**Which of the crystals of space group C2/m that contain aluminium reaches the wanted bulk modulus**

This section describes a search among 14 crystals of space group C2/m that contain aluminium for a bulk modulus of 67.8 GPa, within a tolerance of 7.0 GPa. Each candidate was calculated in turn with PET-OMAD-S as implemented in UPET.

Earlier calculations give the mean nearest-neighbour distance of every candidate. These values are collected in the table below.

| candidate | mean nearest-neighbour distance (Å) |
|---|---|
| AlGa2Cu3S6 | 2.19 |
| AlCuAg | 2.63 |
| Na4AlAgSn2 | 2.96 |
| Li4AlAgSn2 | 2.75 |
| Al2O3 | 1.79 |
| ScAlInN3 | 2.12 |
| Sc2AlInN4 | 2.16 |
| AlCo2CuO4 | 1.88 |
| BaSrAl8 | 2.81 |
| K4AlAgSn2 | 3.14 |
| Al3Cu | 2.65 |
| YAl2InN4 | 2.12 |
| Sc4AlN5 | 2.17 |
| Sr3Hf3Al16 | 2.73 |

For crystals of space group C2/m that contain aluminium, earlier results indicate that the bulk modulus is mostly lower where the mean nearest-neighbour distance is larger. The choice of candidates follows this trend. Starting with K4AlAgSn2, we obtain a bulk modulus of 14.9 GPa. Too low a value calls for a smaller mean nearest-neighbour distance. The next candidate is BaSrAl8, at 2.81 Å, and it gives 50.7 GPa. From the last two results, a straight line suggests a mean nearest-neighbour distance of about 2.65 Å. The nearest candidate still available is Al3Cu, with 2.65 Å, and its result is 91.1 GPa. A linear estimate from the last two results places the target near a mean nearest-neighbour distance of 2.74 Å. The closest remaining candidate is Li4AlAgSn2, at 2.75 Å, which gives 34.6 GPa. A straight line through the last two results puts the target at a mean nearest-neighbour distance of about 2.69 Å. Of the candidates left, Sr3Hf3Al16 comes nearest (2.73 Å), and it gives 66.1 GPa. With this result, the crystal is identified after five runs.